## Adjustment of thickness of a film with (110) faces to set the electron affinity of AlP (zinc blende)

For AlP (zinc blende), the thickness of a film with (110) faces is adjusted until the calculated electron affinity lies within 0.04 eV of 4.18 eV. All runs use revPBE+D3(BJ) in VASP. The atomic positions and cell shapes come from an earlier relaxation with PBE. Only the settings 3.9, 7.8, 11.7 and 15.6 Å can be computed.

Run 1: at 3.9 Å, result 3.63 eV. With 7.8 Å, the next run gives 4.21 eV. This setting was chosen because the first run, made at the outermost available setting, gave a value below the target, which leaves settings on one side only. The tolerance is met, and no further runs are needed. The search took two runs.